### Adjusting share of Se replaced by Te to reach a target formation energy in Zn2CdSe3 (P3m1)

This search looks for the share of Se replaced by Te that brings the formation energy of Zn2CdSe3 (P3m1) to −0.48 eV/atom within 0.01 eV/atom. All runs use PBE in VASP 6.6.1. The available settings are 0, 33.3, 66.7 and 100 %, and runs at settings in between are not possible.

The first run, at 33.3 %, gives −0.58 eV/atom.

That is too low, and one run does not show which way to go, so a second run follows at 66.7 %. It gives −0.49 eV/atom.

With this result inside the tolerance, no further runs are needed.